The volume per atom across crystals of three elements: looking for a given value

There are 12 crystals of three elements to choose from. The target is a volume per atom of 10.89 Å³, with a tolerance of 0.60 Å³. The candidates are calculated one after another with MACE-MPA-0+D3(BJ) in MACE 0.3.16.

The mean atomic mass does not need to be calculated. The table lists it for every candidate.

\begin{tabular}{lrr}
\hline
candidate & structure & mean atomic mass (u) \\
\hline
W4SeS7 & P3m1 & 86.6 \\
GaInP2 & R3m & 61.6 \\
Al5Ga2As7 & C2 & 57.1 \\
NaCrO2 & R-3m & 26.7 \\
MgPbO2 & P4mm & 65.9 \\
SiGeO4 & P6\_3 & 27.5 \\
ZrTiCl8 & P-1 & 42.3 \\
K2PtI4 & P4/mmm & 111.6 \\
Ga2AsN & Cm & 57.1 \\
Cu7AgO4 & P2/m & 51.4 \\
KSbS2 & R-3m & 56.2 \\
GaInN2 & Cm & 53.1 \\
\hline
\end{tabular}

Among crystals of three elements, a higher mean atomic mass mostly goes with a larger volume per atom. This is known from earlier results. It helps us choose the next candidate. The first crystal to be calculated is Ga2AsN. It gives 16.27 Å³. The last result is above the target. So I looked for a lower mean atomic mass. ZrTiCl8 has a mean atomic mass of 42.3 u and gives 27.14 Å³. The result for ZrTiCl8 is further from the target than before. The rule of thumb predicted the opposite. So the mean atomic mass does not explain everything. The search continues from here. Since the value is too high, the search moves to a lower mean atomic mass. The next candidate is NaCrO2, with 26.7 u. It gives 10.59 Å³. This crystal meets the target. No further candidates need to be checked.